For Bi2Te3 (single layer), the biaxial strain in its plane is varied until the calculated ionisation energy equals 5.54 eV within 0.01 eV. All runs use PBE in the unnamed code. Calculations are available only at the settings 0, +0.75, +1.5 and +2.25 %.

The first run, at 0 %, gives 5.44 eV. The result of the first run, made at an end of the range, is too low. Only settings on one side are left, and +0.75 % comes next, giving 5.47 eV.

A straight line fitted to the previous two runs crosses the target at about +2.50 %. The next calculation uses the closest available setting, +2.25 %, and yields 5.54 eV. With 5.54 eV at +2.25 %, the target of 5.54 eV is reached, and the search is complete after three runs.